Calculations with TASK in GPAW 26.7.0, done one candidate at a time, were used to find which of 12 crystals that contain sodium has a minimum direct gap of 4.266 eV, within 0.300 eV. Structures were not relaxed at this level but taken from a PBEsol relaxation.

Candidates with their known mean atomic mass:

```
candidate        structure  mean atomic mass (u)
NaCNO                  R3m                    16
NaLi2CuO2             I4mm                    22
NaInO2                R-3m                    42
NaLaTi2O6           P4/mmm                    35
Na2PtCl6             Fm-3m                    50
Na2O          antifluorite                    21
NaLiS2                P3m1                    24
NaLaZn2Cd2P4            Pm                    64
NaMnAs              P4/nmm                    51
NaInS2                R-3m                    50
Cs2NaInF6            Fm-3m                    52
NaF              rock salt                    21
```

Previous results for crystals that contain sodium say that a higher mean atomic mass mostly means a smaller minimum direct gap, at least within this group. The search relies on that.

NaInS2 first: 3.328 eV. The result is too low. NaInO2, whose mean atomic mass is 42 u and so lower, gives 3.899 eV. A straight line through the last two results puts the target at a mean atomic mass of about 37 u. The closest remaining candidate is NaLaTi2O6 (35 u), which gives 3.008 eV. NaLaTi2O6 goes the wrong way relative to the trend. Mean atomic mass alone does not decide the outcome. Since the value is too low, a lower mean atomic mass is needed. NaLiS2, with 24 u, gives 2.099 eV. The result for NaLiS2 moved away from the target, against the rule of thumb, so mean atomic mass is not the only factor. Since the value is too low, a lower mean atomic mass is needed. Na2O, with 21 u, gives 4.342 eV. This crystal meets the target within the tolerance. Total: five runs.